### Selecting a crystal by its effective electron mass from among crystals of four elements

Which of the 9 crystals of four elements reaches an effective electron mass of 0.40 mₑ, within 0.02 mₑ? The candidates are calculated in turn with r2SCAN, using VASP. Earlier calculations give the band gap for each candidate, as shown below.

```
candidate    structure  band gap (eV)
Ba2TiSnO6         Pmm2           2.68
SrCaHf2O6         Amm2           4.36
Nb4Co4Si3Ge      P-43m           1.08
Li8Se3SO16          P1           5.08
MgZnSiO4            Cm           3.03
TiSn3Se4S4          Cm           0.37
Al4In2P5N           Cm           0.31
CaLaScO4          I4mm           2.86
MgCdHg2Se4        Pmm2           0.58
```

Since earlier results for crystals of four elements show that a larger band gap mostly comes with a larger effective electron mass, the candidates are chosen with this in mind.

For CaLaScO4, taken first, the result is 0.71 mₑ. Since the value lies above the target, MgCdHg2Se4 follows, with its smaller band gap of 0.58 eV. It yields 0.07 mₑ. This is too low, so a crystal with a larger band gap is chosen next: Ba2TiSnO6, with a band gap of 2.68 eV. It gives 0.39 mₑ. This crystal is therefore the one that was sought, and the search ends here.